This search asks which of 9 crystals of three elements has a Fermi velocity of 3.69 ×10⁵ m/s to within 0.30 ×10⁵ m/s. Candidates are calculated one by one with PBE+D3(BJ), using CP2K. The structures used here come from an earlier relaxation with PBEsol. The mean atomic mass is already known for every candidate and is listed below.

| candidate | structure | mean atomic mass (u) |
|---|---|---|
| LiAg2Sn | Heusler | 85.3 |
| LiCdAg2 | Heusler | 83.8 |
| LiAlAg2 | Heusler | 62.4 |
| InCuAg2 | I-4m2 | 98.5 |
| AlInAs2 | P-6m2 | 72.9 |
| In2AsN | P3m1 | 79.6 |
| ZnSiP2 | P3m1 | 38.9 |
| SrCd2Ag | P4/mmm | 105.1 |
| Mg2CdAu | Heusler | 89.5 |

In earlier results for crystals of three elements, a higher mean atomic mass usually came with a higher Fermi velocity. The search makes use of this. Our first choice is SrCd2Ag, with a result of 5.73 ×10⁵ m/s. This is too high, so we go to a crystal with a lower mean atomic mass: InCuAg2, whose mean atomic mass is 98.5 u. It gives 12.45 ×10⁵ m/s. The result for InCuAg2 moved away from the target, against the rule of thumb. So the mean atomic mass is not all that counts. We continue the search. Since the value is too high, we move to LiAlAg2, which has a lower mean atomic mass (62.4 u). The result is 12.45 ×10⁵ m/s. Too high, so we pick a lower mean atomic mass. For ZnSiP2, with 38.9 u, we get 3.77 ×10⁵ m/s. This crystal meets the target of 3.69 ×10⁵ m/s, so the search stops after four runs.